**Searching crystals that contain gallium for a wanted band gap**

The task: among 11 crystals that contain gallium, find a crystal with a band gap of 0.848 eV, within 0.050 eV. Quantum ESPRESSO 7.5 with PBEsol calculates one candidate after another. The table below lists the formation energy of every candidate, taken from earlier calculations.

| candidate | formation energy (eV/atom) |
|---|---|
| GaHgSn2O6 (R3) | -1.3514 |
| AlGaSb2N4 (P3m1) | -0.0975 |
| GaAlP2 (Pmc2_1) | -0.4838 |
| Al2Ga2InP5 (I-4m2) | -0.4195 |
| Ga7Sb3As4 (R3m) | -0.1998 |
| GaIn6As5P2 (R3m) | -0.2027 |
| Ga2BP3 (I-4m2) | -0.2256 |
| Ga7AsP6 (R3m) | -0.3882 |
| NbVGa2Pb4O12 (I4/mmm) | -1.8334 |
| Al3GaO6 (R32) | -2.8047 |
| Ga3CuAsPTe2 (I2_12_12_1) | -0.2635 |

Earlier results for crystals that contain gallium guide the search. In these crystals, the band gap is mostly smaller when the formation energy is higher.

The first candidate, GaAlP2, gives 1.321 eV. Too high, so we pick a crystal with a higher formation energy, namely Ga7Sb3As4 at -0.1998 eV/atom. It yields 0.000 eV. The last two points, on a straight line, place the target near a formation energy of -0.3821 eV/atom. We choose Ga7AsP6, whose formation energy of -0.3882 eV/atom comes closest, and obtain 1.216 eV. A linear estimate from the last two results points to a formation energy near -0.3312 eV/atom. The closest remaining candidate is Ga3CuAsPTe2 (-0.2635 eV/atom), which yields 0.159 eV. The results collected so far and the rule behind the search point to a formation energy between -0.3882 eV/atom and -0.2635 eV/atom. The untried candidates do not reach into this window, so the search closes without a find. Of the crystals computed, Ga7AsP6 comes closest, with 1.216 eV.